Which of 13 crystals that contain oxygen has a shear modulus of 95.98 GPa, to within 3.00 GPa? The shear modulus is obtained candidate by candidate from MACE-MPA-0 calculations in MACE. Earlier calculations give the formation energy of each candidate, as listed in the following table.

```json
[
  {"candidate": "AlInO3", "structure": "R32", "formation energy (eV/atom)": -2.356},
  {"candidate": "Mg3Zn2HgO6", "structure": "Cm", "formation energy (eV/atom)": -1.944},
  {"candidate": "ZrHfSnPb3O9", "structure": "Cm", "formation energy (eV/atom)": -2.293},
  {"candidate": "AuB3O6", "structure": "C2", "formation energy (eV/atom)": -1.865},
  {"candidate": "Sc2Ti2O7", "structure": "Fd-3m", "formation energy (eV/atom)": -3.342},
  {"candidate": "ZrSiGeSnO8", "structure": "P-1", "formation energy (eV/atom)": -2.376},
  {"candidate": "GeSnO3", "structure": "C2/c", "formation energy (eV/atom)": -1.623},
  {"candidate": "Ba4TiNbSn2O12", "structure": "I4/mmm", "formation energy (eV/atom)": -2.726},
  {"candidate": "Zn6CuO7", "structure": "R3m", "formation energy (eV/atom)": -1.413},
  {"candidate": "Li2GeSnN2O2", "structure": "Pc", "formation energy (eV/atom)": -1.122},
  {"candidate": "MgZnGa4O8", "structure": "F-43m", "formation energy (eV/atom)": -2.113},
  {"candidate": "Sr2NbAgO6", "structure": "Fm-3m", "formation energy (eV/atom)": -2.181},
  {"candidate": "Mg4SiGeO8", "structure": "I-4", "formation energy (eV/atom)": -2.684}
]
```

Earlier results for crystals that contain oxygen show that those with a higher formation energy mostly have a lower shear modulus. This trend guides the choice of candidates. The initial calculation, for ZrHfSnPb3O9, yields 55.08 GPa. A result below the target calls for a crystal with a lower formation energy. The next candidate, Sc2Ti2O7 (−3.342 eV/atom), gives 96.86 GPa. This crystal thus meets the target of 95.98 GPa within the tolerance and ends the search after two runs.